Which of 16 crystals that contain manganese has a formation energy of -0.72 eV/atom, within 0.09 eV/atom? To find out, I calculated the formation energy with PBEsol in the unnamed code for one candidate after another. Here are the candidates with their mean nearest-neighbour distance, as found in earlier calculations:

| candidate | mean nearest-neighbour distance (Å) |
|---|---|
| MnFeNi6 (P4/mmm) | 2.46 |
| Mn4Co4CO (P4/mmm) | 2.00 |
| VMnB4 (Pmmm) | 1.89 |
| MnFeNiPt5 (Immm) | 2.69 |
| Li6MnO4 (P6_3mc) | 1.90 |
| Mn4Co4CS (P4/mmm) | 2.05 |
| Nb2Mn2O7 (C2/m) | 1.89 |
| Mn3Ge (Pm-3n) | 2.30 |
| YV3Mn3Ge6 (P6mm) | 2.53 |
| LiNbMnO4 (P4_322) | 1.93 |
| MnFeP2 (Cm) | 2.22 |
| SrMnSeO6 (P312) | 1.90 |
| MnCo3B4 (Pm) | 1.95 |
| LiMnBi2 (P4/nmm) | 2.92 |
| Ti3TaMn4 (Fmmm) | 2.56 |
| Mn2Sb2O7 (Fd-3m) | 1.97 |

The choice of candidates follows earlier results for crystals that contain manganese: there, those whose mean nearest-neighbour distance is larger mostly have a formation energy that is higher as well.

I started with MnFeNi6, whose formation energy came out as -0.09 eV/atom.

To bring the value down, I turned to a crystal with a smaller mean nearest-neighbour distance. That was MnFeP2, at 2.22 Å, which gave -0.75 eV/atom.

With this result within the tolerance, the search is over after two runs, and this is the crystal I was after.